Question: which of 8 films that contain barium has a band gap of 0.891 eV, within 0.100 eV? We calculate the band gap with PBE in VASP 6.6.1, one candidate at a time. Known mean nearest-neighbour distances of the candidates, from earlier calculations:

\begin{tabular}{lrrr}
\hline
candidate & crystal structure & film & mean nearest-neighbour distance (Å) \\
\hline
Ba2PbO4(001) & I4/mmm & 20.1 Å & 2.329 \\
BaCd2Sb2(11-20) & P-3m1 & 4.9 Å & 2.985 \\
BaSi2(11-20) & CdI2 type & 6.1 Å & 2.772 \\
Ba4BiSb(100) & I4mm & 10.7 Å & 3.545 \\
BaLaGaO4(100) & I4mm & 4.0 Å & 2.157 \\
BaNa9(11-20) & P-6m2 & 5.8 Å & 3.695 \\
BaMn2P2(101) & I4/mmm & 3.6 Å & 2.430 \\
Ba2HfO4(001) & I4/mmm & 6.8 Å & 2.324 \\
\hline
\end{tabular}

In earlier results for films that contain barium, mean nearest-neighbour distance and band gap mostly move in opposite directions: a larger mean nearest-neighbour distance, a smaller band gap. That tells us where to look.

The first run, for BaSi2(11-20), gives 0.000 eV.

The value falls short. A smaller mean nearest-neighbour distance should help, so Ba2HfO4(001), at 2.324 Å. It gives 2.468 eV.

The last two results, on a straight line, point to a mean nearest-neighbour distance of about 2.610 Å. BaMn2P2(101) is closest with 2.430 Å and gives 0.000 eV.

Join the last two results with a straight line and the target falls at a mean nearest-neighbour distance near 2.392 Å. We take Ba2PbO4(001), with 2.329 Å, and get 1.196 eV.

So this is where the search stops. Going by the results so far and the rule we used to pick candidates, the crystal we want should have a mean nearest-neighbour distance between 2.329 Å and 2.430 Å. None of the untried candidates falls in that range. The closest we got was Ba2PbO4(001)'s, at 1.196 eV.